Using PBE in the unnamed plane-wave code, the net spin moment per atom is calculated for one candidate after another, in order to find which of 14 films that contain iron reaches 2.0 μB within 0.1 μB.

The table below lists the density of states near the Fermi level of each candidate, as obtained in earlier calculations.

| candidate | crystal structure | film | DOS within 0.2 eV of the Fermi level (states/eV per atom) |
|---|---|---|---|
| FeCo2Pt(110) | – | 8 Å, Pt at the surface | 1.017 |
| ZrTiFe2H2(010) | Amm2 | 6.0 Å | 0.621 |
| Mn3Fe3Si4Ge8(100) | – | 9 Å, Si at the surface | 0.609 |
| Fe3Ni4(001) | C2/m | 5.8 Å | 1.070 |
| Fe2Ni9Pt(0001) | P-3m1 | 12.4 Å | 1.130 |
| Fe3Ge(111) | Cu3Au type | 10.5 Å | 0.605 |
| Fe3Ni2(010) | Fmmm | 3.8 Å | 1.137 |
| Fe5Ni4Pt(110) | Pmmm | 8.4 Å | 0.893 |
| Ga2Fe3Ni3(111) | – | 8 Å, Ni at the surface | 0.743 |
| MnFeGe4(100) | I422 | 8.9 Å | 0.717 |
| Fe5Ni(11-20) | R-3m | 3.9 Å | 1.128 |
| AlFe6AsN2(100) | I-42m | 5.2 Å | 0.975 |
| VFeB2(010) | Amm2 | 9.0 Å | 0.644 |
| MnFe2Co(010) | Imm2 | 8.1 Å | 1.120 |

The choice is guided by earlier results for films that contain iron: where the density of states near the Fermi level is higher, the net spin moment per atom is mostly larger as well. For MnFeGe4(100), the first candidate, the calculation gives 0.5 μB. Since the value is too low, a candidate with a higher density of states near the Fermi level is chosen, namely Fe3Ni2(010) (1.137 states/eV per atom). The calculation gives 2.0 μB. The result matches the target of 2.0 μB within the tolerance, so this crystal is the one looked for, found after two runs.